### A screen of crystals of space group Cm that contain oxygen by minimum direct gap

Which of 8 crystals of space group Cm that contain oxygen has a minimum direct gap of 4.95 eV, within 0.08 eV? The minimum direct gap is calculated for one candidate at a time. The calculations use mBJ in VASP. The geometries were not relaxed in this step. They had been relaxed with r2SCAN before. The table below shows the known mean atomic mass of each candidate.

| candidate | mean atomic mass (u) |
|---|---|
| BaZr2PbO6 | 62.30 |
| Y2SiGeO7 | 35.50 |
| ScAl3O6 | 22.19 |
| ZrSnPb2O6 | 72.03 |
| Hf2GeSnO8 | 56.36 |
| ScIn3O6 | 48.54 |
| ScGa3O6 | 35.01 |
| In4Te5O | 111.33 |

Earlier results for crystals of space group Cm that contain oxygen show a trend. Those with a higher mean atomic mass mostly have a smaller minimum direct gap. This guides the choice.

The first calculation is for In4Te5O. It gives a minimum direct gap of 1.43 eV.

The result is below the target. A crystal with a lower mean atomic mass is needed. ScIn3O6 has a mean atomic mass of 48.54 u, and it gives 3.87 eV.

The value falls short. So the search moves to a lower mean atomic mass. Next is ScGa3O6, with 35.01 u. It yields 4.94 eV.

The value lies within the tolerance. The crystal we wanted has been found.